The volume per atom of RuSi (CsCl type) as a function of the strain along [110] under uniaxial stress

Which strain along [110] under uniaxial stress brings the volume per atom of RuSi (CsCl type) to 12.762 Å³, within 0.005 Å³, was established by successive PBE calculations with CP2K 2026.2. Calculations are available only at -1.5, -0.75, 0, +0.75 and +1.5 %, so the search is confined to these settings.

At 0 %, the initial run yields 12.706 Å³. Because stretching a crystal usually gives it more volume, a result that is too low points to the side of the range where +1.5 % lies, and the run at that setting gave 12.763 Å³. This lies within the tolerance, and the search ended there. An interpolation between the calculated points places an exact value of 12.762 Å³ near +1.474 %.